Na2SiO3 (Cmc2_1): which biaxial strain in the (010) plane gives a volume per atom of 13.267 Å³, to within 0.020 Å³? Calculations with PET-OMAD-S in UPET should answer this. Only -1, 0, +1 and +2 % can be run, and nothing else is available.

Run 1, at 0 %, gives 12.965 Å³.

+2 % next, because the value is too low and stretching a crystal usually gives it more volume. Result: 13.271 Å³.

That meets the target of 13.267 Å³ within tolerance. No further runs needed.

For exactly 13.267 Å³, interpolation between the runs gives a setting of about +1.97 %.